This search runs through 10 crystals of space group P-42m one at a time, calculating the formation energy with LAK in VASP, until one gives -3.62 eV/atom within 0.10 eV/atom. Each candidate has a mean nearest-neighbour distance from earlier calculations. These are listed below.

| candidate | mean nearest-neighbour distance (Å) |
|---|---|
| ZrHf2SiO8 | 1.8988 |
| LiVCu2S4 | 2.2617 |
| LiTaCu2S4 | 2.3511 |
| LiTaCu2Se4 | 2.4760 |
| Li2VCuS4 | 2.2660 |
| ZrHf2TiO8 | 2.0043 |
| In4SbAsP2 | 2.6612 |
| ZrHf2GeO8 | 1.9686 |
| In4SbAs2P | 2.6800 |
| LiTaCu2Te4 | 2.6711 |

The choice of the next candidate follows a trend from earlier results for crystals of space group P-42m: where the mean nearest-neighbour distance is larger, the formation energy is mostly higher as well.

1. First, LiVCu2S4 is calculated. Result: -0.98 eV/atom.
2. This is too high, so the next candidate has a smaller mean nearest-neighbour distance: ZrHf2SiO8, with 1.8988 Å. It gives -3.65 eV/atom.

This crystal is the one sought, and the search stops after two runs.